**Tuning the biaxial strain in the (010) plane to reach a chosen band gap in MgSbF5 (P2_1/c)**

Which biaxial strain in the (010) plane brings the band gap of MgSbF5 (P2_1/c) to 4.22 eV? We accept anything within 0.01 eV. To find out, we run PBE in VASP 6.6.1. There are runs at -0.8, 0, +0.8 and +1.6 %. Those are the only settings we can use.

First try: +0.8 %. That gives 4.26 eV.

Too high. With only one point, the direction is unclear. A second run at −0.8 % gives 4.17 eV.

A linear estimate from the last two points puts the target near +0.09 %. We run at 0 %, the closest available setting. That gives 4.21 eV.

That result falls inside the tolerance. The search ends here, with three runs in total.